Calculations with LDA in Quantum ESPRESSO are used to find out which biaxial strain in the (10-10) plane brings the volume per atom of MoSiC2 (P3m1) to 11.20 Å³, to within 0.02 Å³. Calculations can only be carried out at the following settings: 0, +0.8, +1.6 and +2.4 %.

The value at 0 %, the first setting tried, is 11.14 Å³. Because stretching a crystal usually gives it more volume, and the value at this point is too low, it makes sense to move to +0.8 %. This run gave 11.24 Å³. The target of 11.20 Å³ lies between the results for 0 % and +0.8 %, which are neighbouring settings, but neither result is within the tolerance. The closest is +0.8 %, with 11.24 Å³. A straight line between the two results reaches the target at about +0.48 %.